Searching crystals that contain sulfur for a target volume per atom

Target: volume per atom of 23.38 Å³ ± 0.60 Å³ among 13 crystals that contain sulfur. Candidates are calculated one by one with SevenNet-l3i5 in SevenNet.

Candidates with their known mean atomic mass:

\begin{tabular}{lrr}
\hline
candidate & structure & mean atomic mass (u) \\
\hline
Na6S2ClO8F & Fm-3m & 21.4 \\
CsTmS2 & R-3m & 91.5 \\
Cu2S & antifluorite & 53.1 \\
Cu4SeS & Amm2 & 60.9 \\
Ge3SnS4 & Pmmm & 58.1 \\
Li2NbSbS6 & R3 & 42.1 \\
BaHfSO2 & P4/mmm & 76.0 \\
Sn2SeS & P4/nmm & 87.1 \\
BaZrS2 & R-3m & 73.2 \\
CaIrS3 & Cmcm & 65.7 \\
CaTi2PbSO5 & Amm2 & 45.5 \\
CeS & rock salt & 86.1 \\
Mg3Cd3Te2SeS3 & P31m & 70.0 \\
\hline
\end{tabular}

Earlier results for crystals that contain sulfur show that those with a higher mean atomic mass mostly have a larger volume per atom. This guides the choice of the next candidate.

Starting with Cu2S: 14.26 Å³.

Too low. CsTmS2, whose mean atomic mass is 91.5 u, is higher in mean atomic mass and gives 28.65 Å³.

Drawing a straight line through the last two results gives about 77.4 u for the mean atomic mass. Of those left, BaHfSO2 (76.0 u) is nearest: 18.38 Å³.

A linear estimate puts the target at a mean atomic mass of about 83.5 u. CeS comes nearest with 86.1 u and yields 22.94 Å³.

This crystal is the one that was looked for, and the search ends.